Finding a crystal with a wanted maximum zone-centre phonon frequency without LO shift among crystals that contain selenium

Using AM05 in VASP, we calculate the maximum zone-centre phonon frequency without LO shift of 11 crystals that contain selenium one at a time until we find one at 643 cm⁻¹, within 9 cm⁻¹.

Below are the values of volume per atom for all candidates, as obtained in earlier calculations.

```
candidate,structure,volume per atom (Å³)
InTlSeS,R3m,25.18
CdHgSeS,P3m1,27.15
Be4Se3O,P-43m,13.98
GaTlSeS,R3m,22.39
Bi2SeO2,I4/mmm,18.28
GeSe,R3m,22.05
TiSe2,rutile,21.97
Mg2AlCuSe4,I-42m,23.84
Cd2PbSe2S,P-3m1,23.46
Ga3CuP2Se2,P-4m2,20.88
SnSe2,I-42d,33.35
```

For crystals that contain selenium, previous results suggest that the volume per atom and the maximum zone-centre phonon frequency without LO shift tend to move in opposite directions: a larger volume per atom mostly means a lower maximum zone-centre phonon frequency without LO shift. The search makes use of this.

A first run for SnSe2 yields 240 cm⁻¹. The result is below the target, which points to a crystal with a smaller volume per atom. Next is Bi2SeO2 (18.28 Å³), giving 441 cm⁻¹. Too low. We therefore moved to a smaller volume per atom and took Be4Se3O, with 13.98 Å³. It yields 644 cm⁻¹. The target is reached by Be4Se3O, at 644 cm⁻¹. In total the search took three runs.